At which biaxial strain in the (100) plane does the volume per atom of Al4Ga2Sb3As3 (Cm) reach 25.347 Å³, within 0.040 Å³? This is determined by calculations with PET-OMAD-S in UPET. The available settings are limited to -1.5, -0.75, 0, +0.75 and +1.5 %.

A first run at +1.5 % gives 26.077 Å³. Result so far: too high. It is known that stretching a crystal usually gives it more volume. Accordingly, 0 % was run next and gave 25.714 Å³. By a straight line through the two latest results, the target lies at about -1.52 %. The run at -1.5 %, nearest to it, gives 25.326 Å³. This is within the tolerance, and the search ends.